**Searching among crystals that contain chlorine for a given elastic constant C33**

Calculations with PET-MAD-S 1.6, carried out in UPET 0.3.1 for one candidate after another, are used to find which of 8 crystals that contain chlorine has an elastic constant C33 of 39 GPa within 2 GPa. For every candidate the mean nearest-neighbour distance is already known from earlier calculations. The table below collects these values.

```
candidate	structure	mean nearest-neighbour distance (Å)
KPb2PCl2	P-6m2	3.0110
Li5AgCl6	P-3m1	2.5837
TiZnCl6	R-3	2.3674
LaSc2S4Cl	P4/mmm	2.5583
In7CCl12	R-3	2.5703
CsTlCl2	P-3m1	3.3086
Cd4BiAsCl2	P3m1	2.7102
NaCaLaCl6	P312	2.7744
```

Previous results for crystals that contain chlorine indicate that a larger mean nearest-neighbour distance mostly comes with a lower elastic constant C33. Candidates are chosen with this in mind.

A first calculation, for Li5AgCl6, yields an elastic constant C33 of 70 GPa. Above the target as it is, this result calls for a crystal with a larger mean nearest-neighbour distance. The choice falls on KPb2PCl2, with 3.0110 Å, which gives 61 GPa. Since the value exceeds the target, the search moves to CsTlCl2, whose mean nearest-neighbour distance of 3.3086 Å is larger. Its result is 31 GPa. No further candidate remains whose mean nearest-neighbour distance lies between 3.0110 Å and 3.3086 Å, the range in which the results so far and the rule of the search locate a crystal with 39 GPa. The best approach to it was made by CsTlCl2, at 31 GPa, and the search is concluded.